Finding the biaxial strain in the (0001) plane that gives ZnCdTe2 (P3m1) a chosen volume per atom

This section asks what biaxial strain in the (0001) plane brings the volume per atom of ZnCdTe2 (P3m1) to 31.77 Å³. A tolerance of 0.06 Å³ applies, and the calculations use PET-OMat-S in UPET. No settings other than -2.4, -1.6, -0.8 and 0 % can be run.

At 0 %, the first calculation gives 32.88 Å³. So far the value is too high. The relevant fact is that stretching a crystal usually gives it more volume. Accordingly, -1.6 % is tried next. Its result is 32.12 Å³. A linear estimate from the last two results points to about -2.34 %. The closest setting that can be used is -2.4 %. It yields 31.77 Å³. This meets the target of 31.77 Å³ within the tolerance. Three runs were needed in total.